# Finding the right biaxial strain in the (001) plane for a chosen electron mean free path at 300 K in IrO2 (rutile)

The task is to find the biaxial strain in the (001) plane at which IrO2 (rutile) has an electron mean free path at 300 K of 17.19 nm, within 0.20 nm, using PBEsol calculations in the unnamed code. The search is confined to -2.4, -1.2, 0, +1.2 and +2.4 %, as these are the only settings at which runs can be made.

The first run, at -2.4 %, gives 17.90 nm. With the first run at a limit of the range and its value too high, the remaining candidates all lie on one side. Trying -1.2 % next gives 17.24 nm. That meets the target within the tolerance, so no further runs are needed.